The task is to find, among 12 crystals that contain barium, a crystal with a formation energy of -0.88 eV/atom, within 0.07 eV/atom. We calculate the formation energy for one candidate after another, with LDA in GPAW.

The table below summarizes the mean nearest-neighbour distance of each candidate, taken from earlier calculations.

| candidate | structure | mean nearest-neighbour distance (Å) |
|---|---|---|
| Ba2Mg4Bi3As | Cm | 2.92 |
| Cs4BaNa7 | P-3m1 | 3.92 |
| BaZn2As2 | Pnma | 2.61 |
| Ba2Hg | I4/mmm | 3.46 |
| Ba3Sr3SnPbO2 | P-4m2 | 2.79 |
| Ba2AgAuAs2 | P-6m2 | 2.87 |
| BaZn2P2 | P-3m1 | 2.57 |
| Ba2Sr4SnPbO2 | P-4m2 | 2.78 |
| Ba2TiPbO6 | Amm2 | 2.11 |
| BaCdAsF | P4/nmm | 2.67 |
| BaFe2As2 | I4/mmm | 2.48 |
| BaSr2Sn3O6 | C2 | 2.16 |

The choice is guided by what earlier results show for crystals that contain barium. Within this group, a larger mean nearest-neighbour distance mostly comes with a higher formation energy.

We start the search with Ba2TiPbO6 and obtain -2.74 eV/atom. Since the value is too low, the next candidate should have a larger mean nearest-neighbour distance. We take Ba2Hg, with 3.46 Å, which gives -0.43 eV/atom. That lies above the target, so we look for a smaller mean nearest-neighbour distance. The choice is Ba2Mg4Bi3As, whose mean nearest-neighbour distance is 2.92 Å, and the result is -0.73 eV/atom. A linear estimate gives a mean nearest-neighbour distance of about 2.65 Å. Among the remaining candidates, BaCdAsF comes closest at 2.67 Å. It gives -1.95 eV/atom. From a linear estimate based on the last two runs, the target should lie at a mean nearest-neighbour distance near 2.89 Å. The closest candidate left is Ba2AgAuAs2, with 2.87 Å. Its result is -0.88 eV/atom. This is close enough to the target, so we have found the crystal in question.